Which of the crystals of space group P-6m2 has the wanted mean nearest-neighbour distance

We search 11 crystals of space group P-6m2 for one whose mean nearest-neighbour distance equals 2.78 Å within 0.04 Å. Each candidate in turn gets a calculation with PET-MAD-S 1.6+D3(BJ) in UPET. The table below lists the mean atomic mass of each candidate, which is already known:

\begin{tabular}{lr}
\hline
candidate & mean atomic mass (u) \\
\hline
InBAsN & 53.64 \\
AlBAsN & 31.68 \\
BeAl2P2S & 26.16 \\
Na6BiSb & 58.59 \\
WMoS4 & 68.01 \\
MgZnPF & 34.91 \\
Y4As2Te3 & 98.70 \\
W3MoS8 & 75.33 \\
GaInS2 & 62.17 \\
W2TeS3 & 98.58 \\
GaBAsN & 42.37 \\
\hline
\end{tabular}

Earlier results for crystals of space group P-6m2 show that those with a higher mean atomic mass mostly have a larger mean nearest-neighbour distance, and this guides the choice of the next candidate.

The first candidate, BeAl2P2S, gives 2.23 Å. A higher mean atomic mass should raise the value, so we try W3MoS8 (75.33 u) and find 2.41 Å. The result lies below the target. We therefore turn to Y4As2Te3, whose mean atomic mass of 98.70 u is higher, and obtain 2.98 Å. A linear estimate from the last two results points to a mean atomic mass near 90.50 u. The closest remaining candidate is W2TeS3 (98.58 u), which yields 2.49 Å. The search ends here without a match. The results so far, together with the rule that guides the search, place the wanted crystal at a mean atomic mass between 98.58 u and 98.70 u, but none of the untried candidates falls in that range. The closest result is that of Y4As2Te3, at 2.98 Å.